The task: among 10 crystals that contain tin, find one whose volume per atom is 12.90 Å³, within 0.60 Å³. We run r2SCAN in VASP for one crystal at a time. For each candidate we already know the mean atomic mass. The table lists it.

```
candidate              mean atomic mass (u)
Ge12SnC3 (Pm)                          64.1
CuAu3Sn2 (Immm)                       148.6
GeSn5C4 (Imm2)                         71.4
LuAuSn (half-Heusler)                 163.5
In2Sn3O6 (I4/mmm)                      62.0
GaGeSnSb3Te8 (Pm)                     117.7
Li2SnTe3 (Imm2)                        85.9
KScSn2O6 (Amm2)                        41.7
Si3Ge2SnC2 (Pmm2)                      46.5
Sr2MgSn2O7 (P-42_1m)                   45.7
```

Earlier results give us a rule of thumb for crystals that contain tin. When the mean atomic mass is higher, the volume per atom is mostly larger too. This guides which candidate we try. We begin with GaGeSnSb3Te8 and get 31.12 Å³. Too high. The next candidate should have a lower mean atomic mass. We choose KScSn2O6, whose mean atomic mass is 41.7 u, and get 13.28 Å³. This is the crystal we were looking for.